We seek the share of Hf replaced by Zr at which HfN (rock salt) attains a mean nearest-neighbour distance of 2.2765 Å, within 0.0020 Å, using r2SCAN calculations in the unnamed code. Calculations are, however, available only at 0, 25, 50, 75 and 100 %, so the answer must be drawn from these settings alone.

The calculation at 75 % returns 2.2854 Å.

The value exceeds the target. Since one run alone does not reveal the direction of change, a further calculation is performed at 50 %, yielding 2.2778 Å.

With the target met to within the tolerance, nothing further is required.